# Pd2Ge (P6_3/mmc): solving for the pressure at a wanted lattice parameter a

Target: lattice parameter a of Pd2Ge (P6_3/mmc) equal to 4.2927 Å within 0.0030 Å, varying pressure. Method PET-OMat-S, code UPET. There are no runs outside 0, 2.5, 5, 7.5 and 10 GPa, so intermediate settings cannot be checked.

First run, at 0 GPa: 4.3077 Å. The value so far is too high. Since pressure usually shortens the lattice parameters, the next setting to try is 5 GPa, which gives 4.2756 Å. The last two runs, joined by a straight line, reach the target at roughly 2.3 GPa. At 2.5 GPa, the nearest possible setting, the result is 4.2912 Å. That is within the tolerance of the target, so the search stops here after three runs.